Biaxial strain in the (0001) plane as a means to set the band gap of GaAlN2 (P3m1)

We determine, with G0W0@PBE in VASP, the biaxial strain in the (0001) plane at which GaAlN2 (P3m1) attains a band gap of 3.82 eV to within 0.01 eV. The calculations use structures previously relaxed with PBE. The accessible settings are restricted to -2, -1, 0, +1 and +2 %.

The first run, at −1 %, gives 3.94 eV. A second point is needed, as the value is too high and its trend unknown. At −2 %, it is 3.97 eV. A straight line through the last two runs reaches the target at about +3.0 %. The nearest available setting, +2 %, gives 3.70 eV.

A linear estimate from the last two runs points to about +0.2 %. We run the nearest setting, 0 %, and obtain 3.89 eV. The linear estimate is about +0.7 %. Its nearest available setting, +1 %, returns 3.82 eV. The result lies within tolerance, so the search stops after five runs.